To find the share of Zr replaced by Hf at which ZrMn2 (P6_3/mmc) has a lattice parameter c of 8.2638 Å, within 0.0100 Å, a series of SevenNet-0 calculations was run in SevenNet. Runs can be performed at 0, 25, 50, 75 and 100 %, and at no settings in between.

We start at 50 %, where the calculation yields 8.1814 Å. This is too low, and a single run does not show which direction to go, so a second run is made at 25 %. It gives 8.2382 Å. The direction was correct, but the step fell short. Continuing to 0 % gives 8.2871 Å. Both neighbouring settings, 0 % and 25 %, miss the tolerance, although the target of 8.2638 Å lies between their results. The search therefore reports 0 % as the closest, with 8.2871 Å. Interpolating linearly between the two results gives an estimate of about 12 %.